We want the strain along [100] under uniaxial stress at which InAgTeS (I2_12_12_1) has a transverse strain of −0.564 %, give or take 0.080 %. To find it we run PBEsol calculations with VASP 6.6.1. Now, runs can be done at -2, -1, +1 and +2 %, but not at any other setting.

Beginning at −2 %, the result is 0.793 %. The value so far is too high, and since a crystal that is stretched in one direction usually shrinks across it, the next setting to try is +1 %, which gives −0.400 %. We're heading in the right direction, just not far enough yet. Going on to +2 % gives −0.797 %. Neither neighbouring setting does the job. The result for +1 % and the one for +2 % bracket the target of −0.564 %, but both are outside the tolerance, so the search stops without a match. The nearer one is +1 %, at −0.400 %, and interpolating linearly between them puts the target at about +1.4 %.